Which of 11 crystals of four elements has a maximum zone-centre phonon frequency without LO shift of 275 cm⁻¹, within 20 cm⁻¹, is determined with PET-OMat-S in UPET, the maximum zone-centre phonon frequency without LO shift being calculated for one candidate at a time.

Values of the volume per atom, obtained in earlier calculations, are given for each candidate in the following table.

| candidate | structure | volume per atom (Å³) |
|---|---|---|
| Zr4Al2CN | P-3m1 | 16.98 |
| Cd5TeSeS3 | R3m | 28.76 |
| Hf3SiGe2N8 | Pm | 14.36 |
| InTlBrCl | P4mm | 31.64 |
| NiPtIr3Si5 | P4mm | 13.29 |
| Al4GaInAs6 | P3m1 | 24.53 |
| HfCrWC3 | P3m1 | 10.51 |
| Ta2NiRuSi2 | R-3m | 16.65 |
| Ce4Cu2AuPd | Pmmm | 21.42 |
| SrNiAgAs2 | I-4m2 | 20.09 |
| Al7As2P3N2 | Imm2 | 17.93 |

It is known from earlier results for crystals of four elements that the maximum zone-centre phonon frequency without LO shift is mostly lower when the volume per atom is larger. The search is directed accordingly.

The first candidate is NiPtIr3Si5, for which a maximum zone-centre phonon frequency without LO shift of 412 cm⁻¹ is obtained.

The value lies above the target. The next candidate, Zr4Al2CN, has a larger volume per atom (16.98 Å³) and yields 575 cm⁻¹.

Against the rule of thumb, the result for Zr4Al2CN lies further from the target, so other factors besides the volume per atom must play a role. The search continues. As the value is too high, Al4GaInAs6 is calculated next, its volume per atom being larger at 24.53 Å³. The result is 369 cm⁻¹.

From a linear estimate through the last two results, the target corresponds to a volume per atom of about 27.98 Å³. The closest remaining candidate is Cd5TeSeS3, with 28.76 Å³, which yields 275 cm⁻¹.

This crystal matches the target of 275 cm⁻¹, and the search is stopped.